We determine the pressure at which Sc3GaN4 (Pmm2) attains a volume per atom of 12.829 Å³ to within 0.030 Å³, using SevenNet-l3i5 in SevenNet 0.13.0. The accessible settings are restricted to 0, 2, 4 and 8 GPa.

We start at 0 GPa and obtain 13.007 Å³. 2 GPa is chosen next because the value is too high and pressure lowers the volume per atom. This run gives 12.842 Å³. This value falls inside the tolerance, which concludes the search.